## Target minimum direct gap: a search among crystals that contain aluminium

Candidates: 11 crystals that contain aluminium. Wanted: a minimum direct gap of 5.0 eV, tolerance 0.2 eV. The minimum direct gap is computed candidate by candidate with r2SCAN in VASP.

Earlier calculations give the volume per atom for every candidate. These values are listed here.

| candidate | structure | volume per atom (Å³) |
|---|---|---|
| LaAlPbO4 | I4mm | 12.94 |
| Al2BiAs | P-4m2 | 27.14 |
| AlCuS2 | R-3m | 18.45 |
| AlGa2P3 | P6_3mc | 20.33 |
| LaLu5Al2O12 | Cm | 12.89 |
| Mg2AlCuS4 | I-42m | 20.40 |
| AlGaIn2As4 | P-4m2 | 25.51 |
| AlAgSnTe4 | I-4 | 33.94 |
| ScAl2GaS6 | R3 | 18.43 |
| AlN | wurtzite | 10.38 |
| Al2GaInP4 | P-4m2 | 21.63 |

Guide for this search: among crystals that contain aluminium, those with a larger volume per atom mostly have a smaller minimum direct gap. This comes from earlier results.

The first candidate is Mg2AlCuS4. Its minimum direct gap comes out as 2.6 eV.

That is too low. Next comes a crystal with a smaller volume per atom: AlN, at 10.38 Å³. It gives 4.9 eV.

This is the crystal the search was for. The search ends.